## Finding a crystal with a set mean nearest-neighbour distance among crystals of space group Pmn2_1

Goal: find among 12 crystals of space group Pmn2_1 a crystal whose mean nearest-neighbour distance is 2.37 Å, within 0.03 Å. Each candidate was calculated separately with PET-OMAD-S in UPET. The mean atomic mass was already known for every candidate and is listed below.

```
candidate      mean atomic mass (u)
AlCuSe2                        62.1
Mg2ZnCdHg2Te6                 116.1
HfTiO4                         48.4
WMoC                           97.3
MgCdSn2O6                      47.0
YTaO4                          55.6
Li3SbO4                        25.8
FeSbAs                         84.2
GePbSeS                        97.7
ScVGaAs                        60.1
MgCdGe2O6                      37.8
GaCd2AgS4                      66.3
```

The choice followed earlier results for crystals of space group Pmn2_1, in which a higher mean atomic mass was mostly accompanied by a larger mean nearest-neighbour distance.

For MgCdSn2O6, the first candidate, the result was 2.08 Å. Too low. The next candidate, GaCd2AgS4, had a higher mean atomic mass of 66.3 u and came out at 2.37 Å. This was the crystal we were looking for, so the search ended after two runs.